# Biaxial strain in the (001) plane as a control on the volume per atom of SiGeSn2 (Pmm2)

This search targets a volume per atom of 26.891 Å³, within 0.070 Å³, for SiGeSn2 (Pmm2). The variable is the biaxial strain in the (001) plane, and LDA calculations in CP2K supply each value. Runs are available at -1.5, 0, +1.5 and +3 % and at no other settings.

Starting at +3 %, we find 27.305 Å³. The search now has a value that is too high. Because stretching a crystal usually gives it more volume, it turns to +1.5 %, and this run produces 26.873 Å³.

With this result inside the tolerance, the search concludes. An interpolation between the runs locates exactly 26.891 Å³ near +1.56 %.